The task is to find which of 9 crystals of space group R-3m has an electron mean free path at 300 K of 3.42 nm, within 0.30 nm. The electron mean free path at 300 K is calculated for one candidate at a time with PBEsol in the unnamed plane-wave code.

The Fermi velocity of each candidate is known from earlier calculations and is listed below.

```
candidate  mean Fermi velocity (×10⁵ m/s)
ZrVC2                               4.098
YZrN2                               8.376
Li                                  7.718
Au                                 12.674
YHfN2                               8.965
InCd2N                              5.174
LaZrN2                              7.358
ScZrN2                              8.138
TiTaC2                              6.818
```

Earlier results show that for crystals of space group R-3m the electron mean free path at 300 K is mostly longer when the Fermi velocity is higher. The choice of candidates follows this trend.

The first candidate is Li, with a calculated electron mean free path at 300 K of 10.09 nm.

Since the value exceeds the target, the search moves to a lower Fermi velocity and takes InCd2N (5.174 ×10⁵ m/s). Its result is 4.50 nm.

Joining the two latest results by a straight line gives a Fermi velocity of roughly 4.682 ×10⁵ m/s for the target. Among those left, ZrVC2, with 4.098 ×10⁵ m/s, lies nearest. Its result is 3.34 nm.

This meets the target within the tolerance, and the crystal sought is thus identified.